**Selection by minimum direct gap within a set of crystals that contain gallium**

Using r2SCAN+rVV10 in the unnamed plane-wave code, we calculated the minimum direct gap for one candidate at a time in order to find which of 10 crystals that contain gallium reaches 1.8 eV within 0.2 eV.

For each candidate the mean atomic mass is already available, and the values are listed below.

| candidate | mean atomic mass (u) |
|---|---|
| GaB2PN2 (Amm2) | 25.1 |
| TaGaO4 (P2/c) | 52.4 |
| Ga2TeSe (R3m) | 86.5 |
| Ga3Tl3TeSe5 (Cm) | 112.1 |
| AlGaAsP (Pmm2) | 50.7 |
| Ga2TeSe (P6_3mc) | 86.5 |
| LaAl2GaO6 (R3) | 35.9 |
| GaTe (P6_3mc) | 98.7 |
| Ga2In3As3P2 (R3m) | 77.1 |
| YGaInN3 (P3m1) | 52.6 |

In previous work on crystals that contain gallium, crystals with a higher mean atomic mass were found for the most part to have a smaller minimum direct gap. This observation informed the order in which candidates were examined.

The first candidate, Ga2TeSe (R3m), gave a minimum direct gap of 0.9 eV. The result lies below the target. The next candidate, Ga2In3As3P2, has a lower mean atomic mass (77.1 u) and gave 0.3 eV. The result for Ga2In3As3P2 moved away from the target, contrary to the rule of thumb, which indicates that the mean atomic mass is not the only factor. The search was nevertheless continued. With the result below the target, the search moved to AlGaAsP, whose mean atomic mass is lower at 50.7 u, and obtained 1.7 eV. As the value lies within the tolerance, this is the crystal sought, found after three runs.